Finding the biaxial strain in the (010) plane that gives Sc2AlGaO6 (Cm) a desired volume per atom

The question here is at which biaxial strain in the (010) plane the volume per atom of Sc2AlGaO6 (Cm) reaches 11.13 Å³, within 0.04 Å³. Calculations with PBE in VASP are used to answer it. Calculations are available only at the following settings: -2.4, -1.2, 0, +1.2 and +2.4 %.

The search opens with a run at 0 %, which gives 11.33 Å³. The value so far is too high. Since stretching a crystal usually gives it more volume, the next setting to try is -1.2 %, which gives 11.13 Å³. That is close enough to the target of 11.13 Å³, and the search stops.